The task is to find, among 13 crystals that contain gallium, one whose band gap is 2.7 eV within 0.1 eV. The band gap comes from LAK calculations in VASP 6.6.1, run for one candidate at a time. All geometries come from an earlier relaxation with PBE. The following list gives the mean atomic mass of each candidate, known in advance.

```
candidate	structure	mean atomic mass (u)
Y3GaN4	P3m1	49.06
MgMn6Al2GaAs3	P-6m2	54.03
AlGaInP3	Cm	50.74
GaInAs2	C2	83.60
Sc3GaN4	P4/mmm	32.58
Ga2In3As3N2	Cm	73.67
Al2GaAs2P	Imm2	50.75
GaIr3	P6_3/mmc	161.60
Sc2GaInO6	P-3m1	37.04
Al3Ga3AsN5	Cm	36.26
GaIn3Sb2As2	P-4m2	100.94
AlGaO3	Cm	28.94
AlGaSnO5	P2/m	36.93
```

Earlier results for crystals that contain gallium show that those with a higher mean atomic mass mostly have a smaller band gap. That guides the choice of the next candidate.

Starting with Y3GaN4, the calculated band gap is 1.3 eV.

That is too low, so the next pick has a lower mean atomic mass: AlGaO3, with 28.94 u. It gives 3.9 eV.

From the last two results, the linear estimate is a mean atomic mass of about 38.23 u. Among those left, Sc2GaInO6 is nearest with 37.04 u. It gives 2.7 eV.

The value is acceptably close to 2.7 eV, which makes this crystal the answer.